We want the mean nearest-neighbour distance of BN (single layer) to come to 1.4911 Å, within 0.0200 Å, and ask which share of N replaced by P achieves this. The answer comes from LDA calculations in CP2K. The choice is restricted to 0, 25, 50, 75 and 100 %, since these are the only settings at which a run can be made.

Starting at 100 %, we find 1.8341 Å. An extreme setting was used first, and it produced a value above what we want. The search can only go one way from there. The next run, with 75 %, gives 1.6330 Å. A linear estimate from the last two runs puts the target near 57 %. The nearest setting we can use is 50 %, and it gives 1.5483 Å. By a straight-line estimate from the two latest runs, we need about 33 %. The closest setting is 25 %, which gives 1.5030 Å. This result lies within the tolerance, which completes the search.